The question is which of 12 films with (001) faces has an ionisation energy of 10.608 eV, within 0.200 eV. The ionisation energy was calculated for one candidate at a time, with HSE06 in the unnamed plane-wave code. The crystal structures had been relaxed with PBE before these calculations. For each candidate, the band gap from earlier calculations is as follows.

| candidate | crystal structure | film | band gap (eV) |
|---|---|---|---|
| In2WO6(001) | P4_2/mnm | 14.5 Å | 2.65 |
| Rb3B3H8Cl4(001) | – | 10 Å, Cl at the surface | 2.41 |
| Rb3B3H8F4(001) | – | 10 Å, F at the surface | 6.67 |
| CO2(001) | P4_12_12 | 7.1 Å | 7.56 |
| Mg2ZnO3(001) | Immm | 18.2 Å | 2.92 |
| Si(001) | Ia-3 | 10.0 Å, H-capped | 0.95 |
| Zr3HfO8(001) | Immm | 6.9 Å | 5.30 |
| RbBiO2(001) | C2/c | 10.1 Å | 3.21 |
| SrCaSi(001) | Pnma | 9.1 Å | 0.59 |
| RbBH4(001) | – | 10 Å, H at the surface | 6.72 |
| Mg3Zn2O5(001) | Immm | 15.1 Å | 2.74 |
| RbF(001) | rock salt | 11.5 Å | 6.49 |

The choice of the next candidate is guided by earlier results for films with (001) faces, in which a larger band gap mostly coincided with a higher ionisation energy. The calculation for Si(001), the first candidate, gives 4.617 eV. That is too low, so the next candidate should have a larger band gap: RbBH4(001), at 6.72 eV. It gave 7.433 eV. Since the result is below the target, I chose a crystal with a larger band gap, namely CO2(001) (7.56 eV), which gave 10.587 eV. This is the crystal in question, and the search ends after three runs.